The aim is to find, among 10 crystals that contain iodine, one with a band gap of 2.39 eV within 0.10 eV. Candidates are calculated one by one using rev-vdW-DF2 in VASP. The mean nearest-neighbour distance of each candidate is known from earlier calculations and is listed below.

| candidate | mean nearest-neighbour distance (Å) |
|---|---|
| La2GeI2 (R-3m) | 3.16 |
| SiSeI2 (C2/m) | 2.53 |
| CrPI (P-6m2) | 2.53 |
| Mg3ZnI8 (P-3m1) | 2.90 |
| PbI2 (CdI2 type) | 3.25 |
| SnPbI4 (R-3m) | 3.23 |
| TlI (zinc blende) | 3.39 |
| GeI2 (R-3m) | 3.02 |
| Na2ICl (Amm2) | 2.83 |
| CrSbI (P-6m2) | 2.78 |

Earlier results for crystals that contain iodine show that those with a larger mean nearest-neighbour distance mostly have a larger band gap, and this guides the choice of the next candidate. We begin with SiSeI2, which gives 0.00 eV. The last result is short of the target, so the search moves to La2GeI2, which has a larger mean nearest-neighbour distance (3.16 Å). It returns 0.36 eV. Too low. The next choice is TlI, whose mean nearest-neighbour distance of 3.39 Å is larger, and it yields 2.39 eV. That matches the target within the tolerance, and the search stops.